PtS2 (CdI2 type): choosing the isotropic strain to reach a given volume per atom

Calculations with the unnamed plane-wave code at the PBEsol level were used to find the isotropic strain for which the volume per atom of PtS2 (CdI2 type) lies within 0.3 Å³ of 17.0 Å³. Only a fixed set of settings could be run, namely -0.31, 0, +0.46 and +2.88 %.

My first calculation was made at 0 % and gave 16.0 Å³.

The last result was too low, and because a stretched lattice has more volume per atom, the following run used +0.46 %. It returned 16.2 Å³.

The last two runs, joined by a straight line, point to about +2.30 %. I therefore calculated at +2.88 % and obtained 17.5 Å³.

This search found no suitable setting. For the neighbouring settings +0.46 % and +2.88 %, the results lie on either side of 17.0 Å³, each outside the tolerance. I take +2.88 %, at 17.5 Å³, as the closest, and linear interpolation suggests about +1.95 %.